Here the goal is a density of states near the Fermi level of 0.20 states/eV per atom, to within 0.04 states/eV per atom, and the candidates are 11 crystals of space group Im-3m. Using PBEsol in Quantum ESPRESSO, we calculate them one at a time. From previous calculations, the candidates have these values of volume per atom:

```
candidate	volume per atom (Å³)
Li4Pt	19.220
NiHg4	21.791
Al3Ni4Sn	12.643
Ag4Pt	21.436
Ni3Ru5	12.460
In4Ni3Ag	15.948
Tl4Pt	28.088
Mn3Fe5	10.707
Hg4Pt	24.109
Ga3Ir4Si	13.601
ZrGa3Ir4	14.677
```

Earlier results for crystals of space group Im-3m offer a useful guide: those with a larger volume per atom mostly have a lower density of states near the Fermi level.

We start with In4Ni3Ag, which comes out at 0.38 states/eV per atom. The result is above the target, so we turn to a crystal with a larger volume per atom, namely Li4Pt (19.220 Å³), which gives 0.22 states/eV per atom. So this is the crystal we set out to find, and it took two runs to get there.